Search over strain along [110] under uniaxial stress for a set mean nearest-neighbour distance of ZrO2 (P4_2/nmc)

ZrO2 (P4_2/nmc): which strain along [110] under uniaxial stress gives a mean nearest-neighbour distance of 2.0755 Å, to within 0.0004 Å? Calculations with LDA in CP2K should answer this. Only 0, +1, +2 and +3 % can be run, and nothing else is available.

At 0 % the result is 2.0696 Å. As the value is too low and stretching a crystal usually moves its atoms apart, the search moves to +1 %. This gives 2.0730 Å. From a linear estimate the target lies at about +1.7 %. The run at +2 %, as near as is available, gives 2.0757 Å. This is close enough to 2.0755 Å, so the search ends here, after three runs.

For reference, the full list of runs, in the sequence they were done:

| strain (%) | mean nearest-neighbour distance (Å) |
|---|---|
| 0 | 2.0696 |
| 1 | 2.0730 |
| 2 | 2.0757 |